Question: which of 12 crystals of space group Amm2 has a minimum direct gap of 0.917 eV, within 0.100 eV? The minimum direct gap is calculated with PBE in VASP, one candidate at a time. The formation energy of every candidate is known from earlier calculations and listed below.

<table>
<tr><th>candidate</th><th>formation energy (eV/atom)</th></tr>
<tr><td>Ga4As3P</td><td>-0.36</td></tr>
<tr><td>LiTaO3</td><td>-2.64</td></tr>
<tr><td>CsHf2AlS5O</td><td>-1.49</td></tr>
<tr><td>MgNb2SnO8</td><td>-2.24</td></tr>
<tr><td>Sc2Al3InN6</td><td>-1.03</td></tr>
<tr><td>Sr2Bi2BrClO4</td><td>-2.01</td></tr>
<tr><td>Ba2TaBiO6</td><td>-2.44</td></tr>
<tr><td>ScNbGe2O6</td><td>-2.24</td></tr>
<tr><td>Ba2ScTaO6</td><td>-3.13</td></tr>
<tr><td>Li2NbSbO6</td><td>-1.95</td></tr>
<tr><td>Ba2ScNbO6</td><td>-3.08</td></tr>
<tr><td>KScHf2O6</td><td>-3.14</td></tr>
</table>

For crystals of space group Amm2, earlier results suggest that the minimum direct gap is mostly smaller where the formation energy is higher, so the choice follows the formation energy.

1. CsHf2AlS5O comes first. Its minimum direct gap is 1.406 eV.
2. To come down, the next choice is Sc2Al3InN6, whose formation energy of -1.03 eV/atom is higher. It gives 0.913 eV.

The result meets the target of 0.917 eV, which ends the search with this crystal.